This memo sets out a search among 10 crystals of four elements for a maximum zone-centre phonon frequency without LO shift of 355 cm⁻¹ within 20 cm⁻¹, calculating one candidate at a time with PBE in the unnamed plane-wave code. Earlier calculations give the following values of mean nearest-neighbour distance for the candidates.

| candidate | structure | mean nearest-neighbour distance (Å) |
|---|---|---|
| Zr2HfTiSe8 | P-4m2 | 2.66 |
| LiIn2CuS4 | I-4 | 2.39 |
| KNb2AlO6 | P4/mmm | 2.18 |
| Zr2As3PS12 | Pm | 2.19 |
| CdHgSeS | P3m1 | 2.62 |
| Ba3Nb2ZnO9 | P-3m1 | 2.18 |
| La2AlFeO6 | R-3 | 2.04 |
| AlInCuO4 | R3m | 1.95 |
| ZnCd2HgSe4 | Cm | 2.59 |
| Ca2NbBiO6 | Amm2 | 2.02 |

For crystals of four elements, previous results indicate that the maximum zone-centre phonon frequency without LO shift is mostly lower where the mean nearest-neighbour distance is larger. The choice of the next candidate follows this trend.

1. Ba3Nb2ZnO9 was calculated first and gives 754 cm⁻¹.
2. The value exceeds the target. We therefore moved to CdHgSeS, whose mean nearest-neighbour distance is larger at 2.62 Å, and obtained 232 cm⁻¹.
3. From the last two results, a linear estimate puts the target at a mean nearest-neighbour distance of roughly 2.52 Å. Among those left, ZnCd2HgSe4 is nearest with 2.59 Å. It yielded 194 cm⁻¹.
4. ZnCd2HgSe4 went the wrong way, against the expected trend. Evidently the mean nearest-neighbour distance does not decide the matter alone. Next comes LiIn2CuS4, chosen for its smaller mean nearest-neighbour distance of 2.39 Å because the last result was too low, and it yields 365 cm⁻¹.

This crystal meets the requirement, and no further candidates need checking.